This section determines the biaxial strain in the (0001) plane at which Nb7Ni6 (R-3m) has a density of states near the Fermi level of 1.113 states/eV per atom, within 0.005 states/eV per atom, using PBE in GPAW 26.7.0. Only the following settings are available for the runs: 0, +1, +2 and +3 %.

The search begins at 0 %, which gives 1.046 states/eV per atom. A value that is too low, from a first run at an extreme setting, leaves settings on one side only. Next in line was +2 %, which gave 1.116 states/eV per atom. This lies within the tolerance, and the search ends here. Between the runs, interpolation gives about +1.91 % for exactly 1.113 states/eV per atom.